### Locating the share of Al replaced by Ga at which Al2O3 (R-3c) attains a given bulk modulus

For Al2O3 (R-3c), the question is which share of Al replaced by Ga brings the bulk modulus to 218.08 GPa, within 1.00 GPa. This is answered by calculations with PET-OMAD-S in UPET. Runs are limited to 0, 25, 50, 75 and 100 %, and no intermediate settings are available.

The first run, at 100 %, gives 211.33 GPa.

A value that is too low at the outermost setting leaves only one direction for the search. The next run therefore used 50 %, and the value obtained was 224.07 GPa.

From the last two runs, a linear estimate puts the target at roughly 74 %. The run at 75 %, the nearest available setting, gives 217.97 GPa.

This lies within the tolerance, and the search is complete after three runs in total.